We want the volume per atom of Zr3Ti4NbSi8 (Pmm2) at 16.018 Å³, within 0.009 Å³. Calculations with PBE in VASP tell us which share of Zr replaced by Hf achieves this. We restrict the search to 0, 33.3, 66.7 and 100 %, since these are the only settings at which a run is possible.

The first run, at 66.7 %, gives 15.967 Å³. The value lies below the target. A single run gives no direction, so we add a second run at 100 %, which gives 15.905 Å³. We fit a straight line to the last two runs and read off about 39 %. The run at 33.3 %, nearest to that, gives 16.023 Å³. The run at 33.3 % yields 16.023 Å³ and so meets the target of 16.018 Å³.

The table below lists every run described above, in the order in which we made them.

| share replaced (%) | volume per atom (Å³) |
|---|---|
| 66.7 | 15.967 |
| 100 | 15.905 |
| 33.3 | 16.023 |